# Finding the share of Si replaced by Ge at which Si (diamond) reaches a target lattice parameter a

The question: at which share of Si replaced by Ge does the lattice parameter a of Si (diamond) reach 5.636 Å, within 0.010 Å? We answer it with SevenNet-l3i5 calculations in SevenNet. The setting is limited to a fixed set. It can take 0, 25, 62.5, 75 and 100 %, and nothing in between.

Starting at 100 % gives 5.749 Å. The first run used the setting at one end of the range, and its value came out too high. Only settings on one side remain, so 62.5 % is next. It gives 5.633 Å. Close enough. The search stops after two runs. Interpolated between runs: 5.636 Å at about 63.5 %.